Which of these 9 crystals that contain mercury has a minimum direct gap of 0.4 eV, within 0.1 eV? We calculate the minimum direct gap one candidate at a time with HSEsol in the unnamed code. The crystal structures were relaxed beforehand with PBEsol, a different method from the one used here. For all candidates the mean atomic mass is known in advance:

```
candidate,mean atomic mass (u)
MgHgH3F (Amm2),41
Zn3HgTeS3 (Cm),78
HgSO4 (Pmn2_1),49
HgS (P6_3/mmc),116
Zn5HgTe3Se3 (P3m1),96
Zn3Hg2S5 (R3m),76
AlGaHgSe4 (I-4),88
Mg2Hg2TeSe3 (Pm),102
Mg3HgTeS3 (Cm),62
```

For crystals that contain mercury, earlier results point to a pattern: when the mean atomic mass is higher, the minimum direct gap is mostly smaller. We choose candidates with that in mind.

Starting with Zn3HgTeS3, we get 0.8 eV.

That is too high, so the next pick has a higher mean atomic mass: AlGaHgSe4, at 88 u. It gives 2.2 eV.

AlGaHgSe4 went the wrong way despite its mean atomic mass. So mean atomic mass alone does not decide it, and the search goes on. Since that is too high, we choose HgS, with a higher mean atomic mass of 116 u, and obtain 0.3 eV.

That is close enough to 0.4 eV. This crystal is the answer, and the search took three runs.